### Finding the strain along [0001] under uniaxial stress at which FeCo (WC type) reaches a target mean nearest-neighbour distance

The question is at which strain along [0001] under uniaxial stress the mean nearest-neighbour distance of FeCo (WC type) reaches 2.402 Å, within 0.002 Å. We answer it with PET-OMAD-S calculations in UPET. The available runs are at -1, 0, +1 and +2 % only.

At 0 % the result is 2.388 Å.
The current value is too low, and stretching a crystal usually moves its atoms apart. So the next run uses +2 %. The result is 2.410 Å.
Fit a straight line to the last two results and the target lands at roughly +1.3 %. At +1 %, the nearest setting, we get 2.402 Å.
That is within the tolerance, so the search stops here.